This memo describes a search for the biaxial strain in the (001) plane at which Ga2AsP (P-4m2) has a mean nearest-neighbour distance of 2.440 Å, with a tolerance of 0.001 Å. The calculations use PBE in VASP. Calculations are available only at the following settings: 0, +1, +2 and +3 %.

At +1 %, the initial run gives 2.430 Å. The value so far is too low. Since stretching a crystal usually moves its atoms apart, the next run uses +3 %, which gives 2.450 Å.

A straight line through the last two runs reaches the target at about +2.0 %. The nearest available setting is +2 %, which gives 2.440 Å. The result agrees with the target of 2.440 Å within the tolerance, so no further runs are needed.